Tuning MoSiC2 (P3m1) to a chosen Fermi velocity by varying the strain along [0001] under uniaxial stress

Using VASP with r2SCAN, we search for the strain along [0001] under uniaxial stress at which MoSiC2 (P3m1) has a Fermi velocity of 3.80 ×10⁵ m/s, to within 0.02 ×10⁵ m/s. Runs can be done at -1.5, 0, +1.5 and +3 %, but not at any setting in between or beyond.

The search begins at 0 %, with a result of 3.65 ×10⁵ m/s. Since the result is too low and the direction is not yet known, we make a second run at −1.5 %. The result is 3.48 ×10⁵ m/s. A straight line through the last two runs reaches the target at about +1.3 %. The nearest available setting is +1.5 %, which gives 3.81 ×10⁵ m/s. That is close enough to the target of 3.80 ×10⁵ m/s, so the search ends after three runs.